The target is a mean nearest-neighbour distance of 2.56 Å, within 0.01 Å, among 10 crystals that contain nickel. Each candidate is calculated in turn with SevenNet-l3i5, using SevenNet 0.13.0. Each candidate's mean atomic mass, known beforehand, is given in the following table.

| candidate | structure | mean atomic mass (u) |
|---|---|---|
| HfCoNiSi2 | I-4m2 | 70 |
| Fe2NiRu | P2/m | 68 |
| FeNi2Pt | P-6m2 | 92 |
| MnFe3CoNi3 | Pmm2 | 57 |
| Ta6FeNi | Pm-3 | 150 |
| HfNi2 | cubic Laves | 99 |
| NiPdIr2Si4 | Pm | 83 |
| Fe3Ni2 | P4/mmm | 57 |
| FeCo2NiS6 | R3 | 42 |
| CrNiPdPt | P2/m | 103 |

Earlier results for crystals that contain nickel show that those with a higher mean atomic mass mostly have a larger mean nearest-neighbour distance. This guides the choice among the candidates. The first candidate is CrNiPdPt, with a mean nearest-neighbour distance of 2.64 Å. Too high a value calls for a lower mean atomic mass. The candidate FeNi2Pt, with 92 u, is calculated next and gives 2.50 Å. Joining the two latest results by a straight line points to a mean atomic mass of roughly 97 u. HfNi2, with 99 u, is nearest among those left and yields 2.58 Å. No match was found. Judging by the results gathered and the rule used to steer the search, the expected mean atomic mass lies between 92 u and 99 u, but none of the candidates not yet tried falls within it. Of the crystals computed, HfNi2 came closest, at 2.58 Å.